The share of N replaced by C at which the lattice parameter a of AlN (rock salt) reaches 4.067 Å, within 0.002 Å, was determined from MACE-MPA-0 calculations performed with MACE. No runs are possible at settings other than 0, 3.7, 6.25 and 12.5 %.

The first calculation, performed at 3.7 %, yielded 4.061 Å.
A second run at 12.5 % was made to determine the direction, since the first value was too low. It yielded 4.094 Å.
A linear estimate from the previous two runs suggests 5.3 %. Accordingly, 6.25 % was chosen as the nearest available setting, yielding 4.068 Å.
The target of 4.067 Å is thus met within the tolerance, and the search was concluded after three runs.